To find the strain along [0001] under uniaxial stress at which ScAl2InN4 (P3m1) has a band gap of 2.260 eV within 0.009 eV, runs at several settings are calculated with r2SCAN in GPAW 26.7.0. All structures used here had previously been relaxed with PBEsol. Calculations are available only at -3, -2, -1 and 0 %.

The search begins at 0 %, which gives 2.129 eV.

At the first setting, which lies at the edge of the range, the value was too low. The search continues on the only side left, with -1 %, and the result is 2.195 eV.

A linear estimate from the two latest runs gives about -2.0 %. Running at -2 %, the closest available setting, yields 2.255 eV.

This meets the target of 2.260 eV within the tolerance, which ends the search.